**Screening crystals that contain phosphorus by elastic constant C44**

Among 11 crystals that contain phosphorus, which one reaches an elastic constant C44 of 31.6 GPa, within 2.0 GPa? Calculations with PET-OMat-S in UPET go through them one at a time. Each candidate's volume per atom is available from earlier work, summarised here:

<table>
<tr><th>candidate</th><th>structure</th><th>volume per atom (Å³)</th></tr>
<tr><td>Al3Ga2InP6</td><td>P3m1</td><td>21.7</td></tr>
<tr><td>GaIn2P3</td><td>I-4m2</td><td>24.5</td></tr>
<tr><td>Ga4In2As3P3</td><td>P3m1</td><td>24.2</td></tr>
<tr><td>CdGePN</td><td>P3m1</td><td>18.8</td></tr>
<tr><td>LiRuP</td><td>P-62m</td><td>12.8</td></tr>
<tr><td>B4As2PN</td><td>R3m</td><td>11.5</td></tr>
<tr><td>Sr4P3</td><td>I-43d</td><td>28.7</td></tr>
<tr><td>HgSiPN</td><td>P3m1</td><td>17.7</td></tr>
<tr><td>AlTlAsP</td><td>P3m1</td><td>25.8</td></tr>
<tr><td>SrZrPI</td><td>R3m</td><td>27.5</td></tr>
<tr><td>Ga7P5N2</td><td>R3m</td><td>18.2</td></tr>
</table>

Previous results for crystals that contain phosphorus point to a simple pattern. Where the volume per atom is larger, the elastic constant C44 is mostly lower, and the search follows that.

1. For the first candidate, B4As2PN, the calculated elastic constant C44 is 78.2 GPa.
2. That is too high, so a crystal with a larger volume per atom is next: Ga4In2As3P3, whose volume per atom is 24.2 Å³. It gives 29.1 GPa.
3. Below target. Next is Al3Ga2InP6, chosen for its smaller volume per atom (21.7 Å³), and it gives 36.5 GPa.

Result: no crystal found. The expected volume per atom is somewhere between 21.7 Å³ and 24.2 Å³, going by the data so far and the rule used to pick candidates. No untried candidate lies in that interval. For reference, the closest value came from Ga4In2As3P3: 29.1 GPa.